## Screening crystals that contain iron for a target volume per atom

We go through 12 crystals that contain iron one at a time, computing the volume per atom with MACE-MPA-0 in MACE, until one lands within 0.2 Å³ of 11.7 Å³. The mean atomic mass is already known for every candidate:

```
candidate    structure  mean atomic mass (u)
FeCo4           I4/mmm                 58.32
Fe3Co2Ni          Cmmm                 57.35
Fe2CoGe          F-43m                 60.81
Fe5Co2Pd3       P4/mmm                 71.64
Sc3FeC4           Immm                 29.84
FeNiPdPt          Pmmm                104.01
MnFeB             Fmmm                 40.53
FeCoNiPd          Pmm2                 69.97
NaFeSn2O6         C2/c                 41.22
MnFe3Ni2B6        Amm2                 33.73
MnFeCoS4          Imma                 42.57
TaFe3       Cu3Au type                 87.12
```

Among crystals that contain iron, a higher mean atomic mass mostly goes with a larger volume per atom, according to earlier results. The search uses this to pick candidates.

First candidate: FeCo4. Its volume per atom comes out at 11.2 Å³.

That is too low, so we move to a crystal with a higher mean atomic mass: FeCoNiPd, at 69.97 u. It gives 12.5 Å³.

We fit a straight line to the last two results and find a mean atomic mass of about 62.80 u. Among the rest, Fe2CoGe (60.81 u) is nearest. It gives 11.8 Å³.

Fe2CoGe meets the target with 11.8 Å³. The search ends after three runs.